# Screening crystals that contain barium by volume per atom

This search goes through 10 crystals that contain barium, calculating one volume per atom at a time with PBE in VASP, until one comes within 0.700 Å³ of 12.840 Å³. We already have the mean atomic mass for all candidates, as listed below.

```
candidate,structure,mean atomic mass (u)
Ba2Hf2SO5,Pmmm,74.4
BaMgB8,Pmn2_1,24.8
Ba2LaSbO6,R-3,63.1
BaFe9Ge2,I4_1/amd,65.4
BaSrTi2O6,P4/mmm,41.7
BaCd2AsP,P4mm,93.6
BaZn4Si3,P4/mmm,60.4
Cs2BaTiS4,P-3m1,72.4
BaMgSe2,R-3m,79.9
BaGa4Au3,P4/mmm,125.9
```

We can narrow the search with a trend seen in earlier results for crystals that contain barium: those with a higher mean atomic mass mostly also have a larger volume per atom.

For Ba2Hf2SO5, the first candidate, the calculated volume per atom is 16.713 Å³.

That is too high. Moving to a lower mean atomic mass, we take BaZn4Si3, whose mean atomic mass is 60.4 u. Its result is 19.370 Å³.

Against the rule of thumb, BaZn4Si3 took us further from the target. The mean atomic mass is clearly not the only factor, so the search continues. Since the result is above the target, we look for a lower mean atomic mass. BaSrTi2O6, at 41.7 u, gives 12.681 Å³.

BaSrTi2O6 gives 12.681 Å³, close enough to 12.840 Å³, and the search is complete.